# AlCl3 (C2/m): the biaxial strain in the (001) plane that gives a chosen density

At which biaxial strain in the (001) plane does the density of AlCl3 (C2/m) reach 2.540 g/cm³, within 0.005 g/cm³? Calculations with PET-MAD-S 1.6+D3(BJ) in UPET answer this. Calculations can be done at -2.25, -1.5, -0.75 and 0 % and at no other setting.

The first value, obtained at 0 %, is 2.507 g/cm³.

It is known that stretching a crystal usually lowers its density. With the current value too low, the search continues at -0.75 %, which yields 2.540 g/cm³. With this value the target of 2.540 g/cm³ is met, and no further run is needed.